SnO2 (rutile): choosing the strain along [001] under uniaxial stress to reach a target volume per atom

Using rigid-ion Morse in LAMMPS, we look for the strain along [001] under uniaxial stress at which the volume per atom of SnO2 (rutile) equals 12.023 Å³ to within 0.008 Å³. We can run the calculation at -1.5, -0.75, 0, +0.75 and +1.5 %, and at no other setting.

A first run at −0.75 % yields 11.927 Å³. The result so far is too low, and stretching a crystal usually gives it more volume. On that basis the search continues with 0 %, which returns 11.966 Å³.

From the last two runs, a linear estimate gives about +1.10 %. At +0.75 %, the nearest available setting, the result is 12.008 Å³. We moved in the right direction, but not far enough. The next run is at +1.5 %, further on, and gives 12.049 Å³. Between the neighbouring settings +0.75 % and +1.5 % the result crosses the target of 12.023 Å³, but neither run is within the tolerance. We therefore report the closer one, +0.75 %, with 12.008 Å³. A straight line through the two results suggests the target lies at about +1.02 %.